Picking a candidate from crystals of space group P3m1 that contain antimony by elastic constant C12

The question is which of 11 crystals of space group P3m1 that contain antimony has an elastic constant C12 of 20.5 GPa, within 1.0 GPa. We calculate the elastic constant C12 one candidate at a time with SevenNet-l3i5 in SevenNet. From earlier calculations, the candidates have the following values of mean nearest-neighbour distance:

```
candidate    mean nearest-neighbour distance (Å)
GaB2SbP2                                   2.109
GaIn2SbN2                                  2.228
Al2SbAs                                    2.554
AlGa3In2Sb6                                2.724
AlGa2Sb3                                   2.680
In3SbAsP                                   2.667
AlGa2Sb2As                                 2.585
Ga2SbAs                                    2.540
In2SbAs                                    2.728
BaCd2BiSb                                  3.088
AlGa3Sb3P                                  2.560
```

Within crystals of space group P3m1 that contain antimony, the elastic constant C12 is mostly lower when the mean nearest-neighbour distance is larger, based on earlier results. We lean on that here. The first candidate is AlGa2Sb2As, and its elastic constant C12 comes out at 27.2 GPa. That is too high, so we move to a crystal with a larger mean nearest-neighbour distance: AlGa3In2Sb6, at 2.724 Å. It gives 22.6 GPa. From the last two runs, a linear estimate suggests a mean nearest-neighbour distance near 2.787 Å. In2SbAs is closest among the rest at 2.728 Å, and it comes out at 33.2 GPa. The result for In2SbAs goes the opposite way from what the rule of thumb suggests. Clearly more than mean nearest-neighbour distance is at play here. We keep going. Since the value is too high, we try BaCd2BiSb, which has a larger mean nearest-neighbour distance of 3.088 Å. Result: 20.9 GPa. That matches the target of 20.5 GPa, and the search ends with this crystal.